This section describes a search among 15 indium-doped crystals for a substitution energy of 1.776 eV, within a tolerance of 0.100 eV. Each candidate was calculated in turn with r2SCAN as implemented in VASP. Earlier calculations give the distance to the site's neighbours of every candidate. These values are collected in the table below.

| candidate | crystal structure | defect | mean distance to neighbours (Å) |
|---|---|---|---|
| Si3Pb | P-4m2 | In-doped, cell of 32 atoms | 2.5641 |
| WSnO5 | C2 | In-doped, cell of 28 atoms | 2.1473 |
| GeCS4 | I-4 | In-doped, cell of 30 atoms | 2.4831 |
| ZnCd3Se4 | P-43m | In-doped, cell of 32 atoms | 2.6670 |
| SiGeSn2O8 | Cmmm | In-doped, cell of 48 atoms | 2.1264 |
| MgGeO3 | R-3 | In-doped, cell of 40 atoms | 2.2022 |
| Al6CuPt | P4/mmm | In-doped, cell of 32 atoms | 2.9230 |
| TiTaAl6 | Cmmm | In-doped, cell of 32 atoms | 2.8743 |
| Sr2HfSnO6 | I4/m | In-doped, cell of 40 atoms | 2.1254 |
| HfZn2 | cubic Laves | In-doped, cell of 24 atoms | 2.6787 |
| Al | I4/mmm | In-doped, cell of 36 atoms | 2.9049 |
| SnSiO4 | P-42_1m | In-doped, cell of 24 atoms | 2.1067 |
| Mg16ScAl12 | I-43m | In-doped, cell of 29 atoms | 3.2648 |
| CdSiTeC | R3m | In-doped, cell of 28 atoms | 2.2308 |
| Cd6SeS5 | Cm | In-doped, cell of 36 atoms | 2.6027 |

For indium-doped crystals, earlier results indicate that the substitution energy is mostly lower where the distance to the site's neighbours is larger. The choice of candidates follows this trend.

Starting with In-doped HfZn2, we obtain a substitution energy of 0.253 eV. This is too low, so the next candidate should have a smaller distance to the site's neighbours. We chose In-doped CdSiTeC, with a distance to the site's neighbours of 2.2308 Å, which gives -0.676 eV. The result for In-doped CdSiTeC moved away from the target, against the rule of thumb, so the distance to the site's neighbours is not all that matters here. The search continues nonetheless. Since the result is too low, we moved to a smaller distance to the site's neighbours and calculated In-doped Sr2HfSnO6 (2.1254 Å), obtaining 2.717 eV. From the last two results, a straight line suggests a distance to the site's neighbours of about 2.1546 Å. The nearest candidate still available is In-doped WSnO5, with 2.1473 Å, and its result is 1.839 eV. That matches the target of 1.776 eV, so this is the crystal sought, found after four runs.